Finding the biaxial strain in the (0001) plane that gives Mg3Ir (P6_3/mmc) a target volume per atom

I look for the biaxial strain in the (0001) plane that gives Mg3Ir (P6_3/mmc) a volume per atom of 19.21 Å³, within 0.07 Å³. Method: PBEsol, run in VASP. Only 0, +1.5, +3 and +4.5 % can be computed, so I stay with those.

At 0 % the result is 18.30 Å³.
Current result: too low. Because stretching a crystal usually gives it more volume, the next setting is +3 %. It gives 19.20 Å³.
This is close enough to 19.21 Å³. The search ends after two runs.